## Among crystals that contain caesium, a crystal with the wanted Young's modulus

Which of 10 crystals that contain caesium has a Young's modulus of 17 GPa, within 1 GPa? The Young's modulus is calculated with PBE in Quantum ESPRESSO, one candidate at a time. Earlier calculations give the following formation energy for each of the candidates.

| candidate | structure | formation energy (eV/atom) |
|---|---|---|
| Cs2CaHgF6 | Fm-3m | -2.72 |
| CsPbI3 | cubic perovskite | -1.14 |
| CsPbCl3 | cubic perovskite | -1.58 |
| Cs3BrCl2 | P-6m2 | -1.95 |
| Cs8BaPbBr12 | R-3 | -1.85 |
| CsRbClF | P4mm | -2.30 |
| CsK3F4 | Pm-3m | -2.66 |
| Cs2Rb2PCl | R-3m | -0.77 |
| CsPbBr3 | cubic perovskite | -1.40 |
| CsPbF3 | cubic perovskite | -2.52 |

Since earlier results for crystals that contain caesium show that those with a higher formation energy mostly have a lower Young's modulus, the formation energy of each candidate offered a guide to where its Young's modulus would lie.

1. The search starts with Cs2Rb2PCl, which gives a Young's modulus of 11 GPa.
2. This is too low, so a crystal with a lower formation energy is next: CsPbBr3, whose formation energy is -1.40 eV/atom. It gives 21 GPa.
3. A straight line through the last two results puts the target at a formation energy of about -1.15 eV/atom. Of the candidates left, CsPbI3 comes nearest (-1.14 eV/atom), and it gives 17 GPa.

This matches the target of 17 GPa, so the search stops with this crystal.